Matching a desired Debye temperature across crystals that contain zinc

To find which of 16 crystals that contain zinc reaches a Debye temperature of 165.50 K within 10.00 K, the candidates are calculated one after another with SevenNet 0.13.0 at the SevenNet-l3i5 level. Previous calculations have established the volume per atom for each candidate, and the table that follows gathers these results.

| candidate | volume per atom (Å³) |
|---|---|
| NbZn3 (Cu3Au type) | 15.39 |
| MgZn2S3 (P3m1) | 21.16 |
| ZnF2 (rutile) | 12.23 |
| Zn3CuO4 (Pm-3m) | 10.01 |
| ZnCdCu2O4 (Pm) | 13.13 |
| Mg5ZnAl2 (Amm2) | 19.87 |
| ZnCdO2 (Pmc2_1) | 14.60 |
| Sc2ZnO4 (R3m) | 12.61 |
| ZnCd2Te3 (I-4m2) | 34.02 |
| CaZn3O4 (P3m1) | 13.67 |
| Mg3Zn4O7 (R3m) | 12.35 |
| ZnO (zinc blende) | 12.39 |
| ZnNiB (Pmn2_1) | 10.90 |
| Zn2AlInO5 (P6_3/mmc) | 11.85 |
| Mg2ZnHgO4 (P4mm) | 11.82 |
| ZnSn2PbO4 (I4mm) | 18.61 |

Earlier results for crystals that contain zinc point to a common trend: where the volume per atom is larger, the Debye temperature is mostly lower. This relation guided the choice of candidates. Calculated first, ZnCdCu2O4 has a Debye temperature of 231.25 K. The value lies above the target, which points to a candidate whose volume per atom is larger. For NbZn3, with 15.39 Å³, the result is 312.54 K. Against expectation, NbZn3 takes the search further from the target, showing that the volume per atom does not account for everything. As the result exceeds the target, the search turns to a crystal with a larger volume per atom, namely MgZn2S3 (21.16 Å³), and obtains 332.56 K. With MgZn2S3 the search moves away from the target, which indicates that the volume per atom alone does not decide the outcome. Because the last value is too high, ZnCd2Te3 is chosen next for its larger volume per atom of 34.02 Å³, yielding 165.30 K. As this result meets the target within the tolerance, this crystal is the one being looked for, and the search was complete after four runs.